## Searching crystals of three elements for a wanted minimum direct gap

The goal is a minimum direct gap of 9.5 eV, within 0.1 eV. There are 12 crystals of three elements to choose from, and each is calculated with r2SCAN+D4 in VASP 6.6.1 only when needed. The crystal structures were relaxed beforehand with r2SCAN, a different method from the one used for these values.

Known in advance is the mean atomic mass of each candidate, as listed here:

| candidate | structure | mean atomic mass (u) |
|---|---|---|
| B2SbAs | R3m | 54.58 |
| AlGa2As3 | Imm2 | 65.20 |
| NaMgSb | P4/nmm | 56.35 |
| MgSb2O6 | P4_2/mnm | 40.42 |
| NaBF4 | Cmcm | 18.30 |
| ZnCd3O4 | P-43m | 58.33 |
| Zn7HgTe8 | Pm | 104.94 |
| Ga4AsP3 | P3m1 | 55.84 |
| Al5GaN6 | P31m | 24.06 |
| Ga2In3P5 | Imm2 | 63.88 |
| Zn5Cd3S8 | P3m1 | 57.54 |
| MgZn4S5 | I-4 | 44.61 |

The choice is guided by earlier results for crystals of three elements, where a smaller minimum direct gap is mostly found together with a higher mean atomic mass.

1. As a first candidate, B2SbAs gives 1.6 eV.
2. Since the result is too low, we pick a crystal with a lower mean atomic mass, namely NaBF4 (18.30 u), and get 9.5 eV.

The search among the candidates therefore ends with this crystal, whose result lies within the tolerance.